# ZrHfVN3 (Imm2): tuning the maximum atomic spin moment through the biaxial strain in the (001) plane

Calculations with PBEsol in Quantum ESPRESSO are used to find a biaxial strain in the (001) plane for ZrHfVN3 (Imm2). At that setting, the maximum atomic spin moment should equal 0.5 μB within 0.1 μB. The choice of setting is limited. A run can be made at -2, -1, 0, +1 and +2 % only.

The first setting is 0 %. It gives 0.9 μB. The value is too high, but one run gives no direction. A further run at +2 % is needed. It yields 1.1 μB. The value moved away from the target. We therefore turn to -1 %, on the opposite side. The result is 0.8 μB. The direction was correct, yet the target was not reached. We continue to -2 %. The result is 0.6 μB. This is within the tolerance. No further run is needed.